**Search among crystals of space group R3m that contain carbon for a target density**

A density of 4.883 g/cm³, within 0.400 g/cm³, is looked for among 13 crystals of space group R3m that contain carbon. Candidates are calculated singly with PBE in VASP.

Known values of mean atomic mass for all candidates are given in the following table.

```json
[
  {"candidate": "GeSn6C9", "mean atomic mass (u)": 55.81},
  {"candidate": "NbAuGeC", "mean atomic mass (u)": 93.63},
  {"candidate": "HfAlSiC", "mean atomic mass (u)": 61.39},
  {"candidate": "Si2Ge3Sn2C", "mean atomic mass (u)": 65.44},
  {"candidate": "HfNbCN", "mean atomic mass (u)": 74.35},
  {"candidate": "NbWC", "mean atomic mass (u)": 96.25},
  {"candidate": "ZrHf4CN4", "mean atomic mass (u)": 87.32},
  {"candidate": "NaCNO", "mean atomic mass (u)": 16.25},
  {"candidate": "Hf3Ti2CN4", "mean atomic mass (u)": 69.92},
  {"candidate": "HfTaSiC", "mean atomic mass (u)": 99.88},
  {"candidate": "Si5C3", "mean atomic mass (u)": 22.06},
  {"candidate": "TiVC", "mean atomic mass (u)": 36.94},
  {"candidate": "TiMoCN", "mean atomic mass (u)": 42.46}
]
```

Among crystals of space group R3m that contain carbon, a higher mean atomic mass has mostly been found together with a higher density in earlier results. The choice of the next candidate was guided by this.

The search is started with GeSn6C9. Its density is found to be 6.071 g/cm³.

The value lies above the target, and a candidate with a lower mean atomic mass is taken: TiMoCN (42.46 u), which gives 6.988 g/cm³.

The rule of thumb is not followed by TiMoCN, whose result lies further from the target. Other factors than the mean atomic mass must play a part, and the search is continued. With the result above the target, Si5C3 is calculated next, as its mean atomic mass of 22.06 u is lower. This yields 2.965 g/cm³.

Following a straight line through the last two results, a mean atomic mass of about 31.79 u should fit. TiVC, with 36.94 u, is the nearest remaining and gives 5.072 g/cm³.

The target of 4.883 g/cm³ is met by TiVC, with 5.072 g/cm³. Four runs were needed.